Which of 9 crystals that contain oxygen has a band gap of 3.4 eV, within 0.1 eV? To find out, the band gap is calculated with HSE06@PBE in GPAW for one candidate at a time. For the structures themselves, a prior relaxation with r2SCAN was used. Each candidate's mean atomic mass is known beforehand and appears in the table below.

| candidate | structure | mean atomic mass (u) |
|---|---|---|
| Ca3ZnO4 | P-6m2 | 31.20 |
| MgO | rock salt | 20.15 |
| Zn2Ag4Si2S7O | P1 | 53.68 |
| Zn2As2O7 | C2/m | 35.69 |
| NaLaZr2O6 | Fm-3m | 44.03 |
| Mg2SnO4 | Imma | 33.05 |
| CsAgO | Cmcm | 85.59 |
| RbO | P-62m | 50.73 |
| KGeAsO | R3m | 50.66 |

Among crystals that contain oxygen, a higher mean atomic mass has mostly gone together with a smaller band gap in earlier results, and the search makes use of this.

The search starts with Zn2Ag4Si2S7O. Its band gap is 2.8 eV. With the last value too low, NaLaZr2O6 is taken next, as its mean atomic mass (44.03 u) is lower. The calculation yields 4.8 eV. Fitting a straight line to the last two results gives about 50.78 u as the mean atomic mass for the target. With 50.73 u, RbO is the nearest candidate left, and it comes out at 3.9 eV. No further candidate remains whose mean atomic mass lies between 50.73 u and 53.68 u, the range in which the results so far and the rule of the search locate a crystal with 3.4 eV. The best approach to it was made by RbO, at 3.9 eV, and the search is concluded.